One at a time, candidates from 11 crystals of four elements are calculated with PBE in VASP until one shows a volume per atom of 14.993 Å³, within 0.300 Å³. The search can draw on the mean atomic mass of each candidate, already known and given in the table below.

```
candidate    structure  mean atomic mass (u)
Ni2Pd2SiGe3         Pm                  72.0
NbSn2BiO6       P4/mmm                  63.5
CaTi2PbO6         Cmcm                  43.9
BaCaZr2O6        Fm-3m                  45.6
BaTiAl2O6          R-3                  33.5
HfNbAlC         P6_3mc                  77.6
Li5CdAg6Sn4       Fmm2                  79.3
MgAl4CuO8        F-43m                  23.1
ZrHf2TaO8         C222                  63.1
Zr2ZnInPd         Cmmm                  93.8
Ba2MnAsP        Cmc2_1                  87.1
```

Among crystals of four elements, a higher mean atomic mass has mostly gone together with a larger volume per atom in earlier results, and the choice of candidates follows this trend.

For MgAl4CuO8, the first candidate, the calculated volume per atom is 9.734 Å³. The result is too low. The next candidate therefore has a higher mean atomic mass: CaTi2PbO6, at 43.9 u, which gives 12.021 Å³. A straight line through the last two results suggests a mean atomic mass near 70.9 u. Ni2Pd2SiGe3, at 72.0 u, is the nearest remaining candidate and yields 14.819 Å³. This crystal meets the target, and the search ends after three runs.